The biaxial strain in the (0001) plane required for MgGeO3 (R32) to have an in-plane stress of 8.7 GPa, within a tolerance of 0.9 GPa, is found through a series of SevenNet-l3i5 calculations in SevenNet. Calculations are available only at the settings -2.4, -1.2, +1.2 and +2.4 %.

At -2.4 %, the initial run gives -9.7 GPa. The value obtained so far is too low. Since more stretching needs more tensile stress, the next run uses -1.2 %, which gives -4.7 GPa.

Following a straight line through the two latest results leads to about +2.0 %. The nearest setting, +2.4 %, produces 8.3 GPa. The result therefore matches the target of 8.7 GPa within the tolerance, and no further runs are needed.